Using r2SCAN in VASP, we search for the biaxial strain in the (100) plane that brings the density of La2TaNbO8 (C2) to 6.97 g/cm³, accepting any result within 0.01 g/cm³. The setup allows runs at -2.25, -1.5, -0.75 and 0 % only, and nothing in between.

At 0 %, the starting point, the result is 6.79 g/cm³. Our current value was too low. Physics helps here: stretching a crystal usually lowers its density. That fixes the side of the next setting, -0.75 %, and the run there gave 6.85 g/cm³. A straight line through the last two runs reaches the target at about -2.25 %. The nearest setting available is -2.25 %, and it gives 6.97 g/cm³. That meets the target of 6.97 g/cm³ within the tolerance, which ends the search after three runs.